We looked for the strain along [0001] under uniaxial stress at which the maximum zone-centre phonon frequency without LO shift of ScGaCu2O4 (P-3m1) comes to 757.7 cm⁻¹, give or take 3.0 cm⁻¹. All runs were done with PBEsol in VASP. We only have calculations at -1.6, -0.8, 0, +0.8 and +1.6 %, so those are the settings to choose from.

Starting at 0 %, we get 743.8 cm⁻¹. This is too low. A single run can't tell us which way to move, so the next run is at +0.8 %, giving 730.4 cm⁻¹. A linear estimate from the last two runs points to about -0.83 %. We use -0.8 %, the closest setting available, and get 757.9 cm⁻¹. That result is within the tolerance, which ends the search.

The table below lists every run from the text above, from first to last.

| strain (%) | max. phonon at Γ, no LO shift (cm⁻¹) |
|---|---|
| 0 | 743.8 |
| 0.8 | 730.4 |
| -0.8 | 757.9 |